The question is which of these 12 crystals of space group Fm-3m has a maximum zone-centre phonon frequency without LO shift of 226.76 cm⁻¹, within 30.00 cm⁻¹. The maximum zone-centre phonon frequency without LO shift is calculated with PBEsol in GPAW, one candidate at a time. Earlier calculations give the volume per atom for every candidate, listed below.

<table>
<tr><th>candidate</th><th>volume per atom (Å³)</th></tr>
<tr><td>Li3Zn</td><td>16.1</td></tr>
<tr><td>Ag2SeBr6</td><td>26.9</td></tr>
<tr><td>Li3Bi</td><td>18.6</td></tr>
<tr><td>K3Bi</td><td>38.9</td></tr>
<tr><td>Cs2NaAlF6</td><td>15.8</td></tr>
<tr><td>TiSnPb2O6</td><td>12.8</td></tr>
<tr><td>K3Sb</td><td>36.6</td></tr>
<tr><td>Ag2SnBr6</td><td>28.7</td></tr>
<tr><td>K2NbBiO6</td><td>13.5</td></tr>
<tr><td>Na3Bi</td><td>27.4</td></tr>
<tr><td>Ca2ZrHfO6</td><td>13.7</td></tr>
<tr><td>Hg3Bi</td><td>25.1</td></tr>
</table>

Earlier results for crystals of space group Fm-3m show that those with a larger volume per atom mostly have a lower maximum zone-centre phonon frequency without LO shift. That guides the choice of the next candidate.

The search begins with Ca2ZrHfO6, which gives 896.28 cm⁻¹.

To bring the value down, the next candidate has a larger volume per atom: K3Bi (38.9 Å³). The result is 111.91 cm⁻¹.

Linearly, the last two results point to a volume per atom near 35.2 Å³. The next candidate is K3Sb, whose volume per atom of 36.6 Å³ is nearest, and it gives 117.23 cm⁻¹.

The last result lies below the target. Going to a smaller volume per atom, the choice is Ag2SnBr6 with 28.7 Å³, giving 230.78 cm⁻¹.

This is close enough to 226.76 cm⁻¹, and the search ends here after four runs.